At which pressure does the lattice parameter a of Ga2Pt (antifluorite) reach 5.894 Å, within 0.004 Å? Calculations with PBEsol in the unnamed code answer this. Only the settings 0, 2, 4 and 6 GPa are available for a run, and the search stays within them.

At 6 GPa, the first calculation yields 5.842 Å. The current result is too low. Since pressure usually shortens the lattice parameters, the next run moves to 4 GPa, which gives 5.867 Å. A linear estimate gives about 1.8 GPa. Since 2 GPa is the nearest available setting, we run it and get 5.894 Å. This meets the target of 5.894 Å within the tolerance, after three runs in total.